Finding the biaxial strain in the (001) plane that gives V (bcc) a chosen density

Here the task is to find the biaxial strain in the (001) plane that brings the density of V (bcc) to 6.25 g/cm³, with a tolerance of 0.01 g/cm³. The runs are done with PET-MAD-S 1.6 in UPET 0.3.1. The runs I have available cover -1, -0.5, 0, +0.5 and +1 % and nothing in between.

My first calculation is at 0 %. It gives 6.28 g/cm³.

So far the result is too high, and I know that stretching a crystal usually lowers its density. That points me to +1 %. It gives 6.22 g/cm³.

If the value changed linearly, the target would be reached at about +0.50 %. The closest available setting is +0.5 %. It gives 6.25 g/cm³.

This is near enough to 6.25 g/cm³, and the search is finished.